# Searching crystals that contain bromine for a wanted minimum direct gap

We search 14 crystals that contain bromine for a minimum direct gap of 3.37 eV, within 0.10 eV, using PBEsol calculations in the unnamed plane-wave code, one candidate after another. From earlier calculations, the formation energy is already known for each candidate:

```
candidate     structure  formation energy (eV/atom)
InBi2BrO4        P4/mmm                     -1.3740
Cs2Pb2Br3Cl3       Pmm2                     -1.4779
Cs2GePbBr6        Fm-3m                     -1.3321
Na6CdBr8          Fm-3m                     -1.5439
K2SeBr6           Fm-3m                     -1.0556
Cs2SeBr6          Fm-3m                     -1.1402
CsCaBr3        P6_3/mmc                     -2.1068
Cd3Br4F2         I4/mmm                     -1.2380
K4Br3Cl           Im-3m                     -1.8341
LiCuHBr            P3m1                     -0.3658
Cs2Ca2Br3Cl3       Pmm2                     -2.2341
Rb2SeBr6          Fm-3m                     -1.0921
Ag2SeBr6          Fm-3m                     -0.0778
Rb4Br3Cl          Im-3m                     -1.8586
```

Earlier results for crystals that contain bromine show that those with a higher formation energy mostly have a smaller minimum direct gap, and this guides the choice. Starting with Cs2Ca2Br3Cl3, the result is 4.64 eV. That is too high, so the next candidate should have a higher formation energy: Na6CdBr8, with -1.5439 eV/atom. It gives 3.34 eV. Since the result lies within the tolerance, the search is over and this crystal is the one sought.